At which pressure does the lattice parameter a of ZrMo2 (cubic Laves) come to 7.398 Å, within 0.006 Å? This is determined here by calculations with PET-OMAD-S, carried out in UPET 0.3.1. Runs can be performed at 0, 2.5, 5 and 10 GPa, and at no settings in between.

The search begins at 0 GPa, with a result of 7.530 Å. At this point the result is too high. It is known that pressure usually shortens the lattice parameters. This points the search toward 2.5 GPa, where the value is 7.495 Å. According to a straight line through the previous two runs, the target lies at about 9.4 GPa. At 10 GPa, the setting closest to this, the calculation gives 7.401 Å. This meets the target of 7.398 Å within the tolerance, so the search stops after three runs.